The target is a lattice parameter a of 6.651 Å for SiHCl2 (P2_1/c), within 0.020 Å. The setting to vary is the pressure. Each run uses rVV10 in the unnamed plane-wave code. Only the following settings can be computed: 0, 2, 4 and 6 GPa.

A run at 0 GPa comes first. It returns 7.028 Å. The value so far is too high. We know that pressure usually shortens the lattice parameters. The next setting is therefore 4 GPa. It gives 6.727 Å. Right direction, too small a step. The next run goes further, to 6 GPa. It returns 6.651 Å. Target reached: at 6 GPa, the value is 6.651 Å. The search needed three runs.